# Adjusting the pressure to set the change in volume per atom of HfO2 (Pca2_1)

The question was at which pressure the change in volume per atom of HfO2 (Pca2_1) would reach -2.0 %, within 0.1 %. Calculations with r2SCAN in VASP were used to answer it. No settings other than 2.5, 5, 7.5 and 10 GPa could be used for the runs.

The value obtained in the first run, at 10 GPa, was -3.9 %.
The opening run sat at the limit of the available settings and fell short of the target. With every remaining setting lying on one side, 5 GPa followed and gave -2.0 %.
The result was therefore close enough to the target of -2.0 %, and no further runs were made.